We looked for the share of Nb replaced by Ta that brings the lattice parameter a of NbP (I4_1md) to 4.7199 Å, with a tolerance of 0.0007 Å, using PBE in the unnamed plane-wave code. The runs were limited to 0, 25, 50, 75 and 100 %, so no other settings were available to us.

We started at 50 % and got 4.7269 Å. The result is too high. With only one point the direction is unclear, so we checked 0 % as well: 4.7333 Å. That step made things worse, so we turned around and ran 75 %, which gives 4.7232 Å. Following a straight line through the two latest points, the target should be at roughly 100 %. At 100 %, the closest setting available, we get 4.7198 Å. That lies within the tolerance of the target, so no more runs are needed.

For reference, the following table collects every run described above in the order they were done.

| share replaced (%) | a (Å) |
|---|---|
| 50 | 4.7269 |
| 0 | 4.7333 |
| 75 | 4.7232 |
| 100 | 4.7198 |